Finding the biaxial strain in the (010) plane at which Si2GeSn3N8 (Pm) attains a chosen minimum direct gap

This section concerns the biaxial strain in the (010) plane needed for the minimum direct gap of Si2GeSn3N8 (Pm) to reach 1.24 eV, within a tolerance of 0.02 eV. I ran PBE+D3(BJ) calculations in SIESTA at successive settings. Calculations can be carried out only at the following settings: -1.6, -0.8, 0, +0.8 and +1.6 %.

I began at −0.8 % and obtained 1.16 eV.
With the result below the target and no direction yet known, I tried +0.8 % next, which gave 0.97 eV.
A linear estimate from the last two runs places the target near −1.47 %. I therefore ran at −1.6 %, the closest setting available, and obtained 1.24 eV.
This lies within the tolerance around the target of 1.24 eV, so I ended the search after three runs.